## Which biaxial strain in the (0001) plane gives ZnS (P6_3mc) the wanted minimum direct gap

Question: at which biaxial strain in the (0001) plane does the minimum direct gap of ZnS (P6_3mc) reach 2.366 eV, within 0.005 eV? Calculations with LDA in SIESTA 5.4.2 answer it. Structures were relaxed with PBEsol before these calculations. Runs are available only at -1.6, -0.8, 0, +0.8 and +1.6 %.

The search starts at 0 %. The result is 2.328 eV. This is below the target. To find the direction, a second run is made at +0.8 %. It gives 2.250 eV.

Moving in that direction does not help. At -0.8 %, on the other side, the result is 2.355 eV. Still short of the target, in the right direction. The next run is at -1.6 %, giving 2.368 eV. This meets the target of 2.366 eV. No further runs.

Each run from the text above is listed here in the order it was done.

| strain (%) | minimum direct gap (eV) |
|---|---|
| 0 | 2.328 |
| 0.8 | 2.250 |
| -0.8 | 2.355 |
| -1.6 | 2.368 |